The aim is an ionisation energy of 5.793 eV for KCl (rock salt), within 0.002 eV, by changing the thickness of a film with (110) faces. Each setting was calculated with PBE, using Quantum ESPRESSO. Since the calculations can only be done at 6.8, 11.3, 15.8 and 20.3 Å, the question really comes down to which of these settings gets closest.

The first run, at 11.3 Å, gives 5.774 eV.

Too low so far. To see which way the value moves, a second run was made at 15.8 Å, with the result 5.794 eV. This is close enough to the target of 5.793 eV, and the search ends after two runs.